Which biaxial strain in the (100) plane gives MgScGaSnN4 (Pm) a volume per atom of 13.98 Å³, within 0.02 Å³? Runs with PW91 in SIESTA settle the question. Calculations are available only at the following settings: 0, +1.2, +2.4 and +3.6 %.

At +1.2 %, the first run yields 14.15 Å³.

Because stretching a crystal usually gives it more volume and the value so far is too high, 0 % is the setting to try next. It gives 13.97 Å³.

With this value inside the tolerance, the search is complete after two runs.